**Strain along [110] under uniaxial stress required for a given uniaxial stress in Fe2PtRu (P4/mmm)**

Calculations (PBEsol, VASP) are used to find at which strain along [110] under uniaxial stress the uniaxial stress of Fe2PtRu (P4/mmm) equals -4.8 GPa, to within 0.4 GPa. No settings other than -1.6, -0.8, +0.8 and +1.6 % can be run.

The search begins at -0.8 %, which gives -2.4 GPa. Because more stretching needs more tensile stress, and the value obtained so far is too high, the search was moved to -1.6 %. This run gave -5.0 GPa. This meets the target of -4.8 GPa within the tolerance. No further runs were made. Interpolation between the runs puts the exact value of -4.8 GPa at about -1.538 %.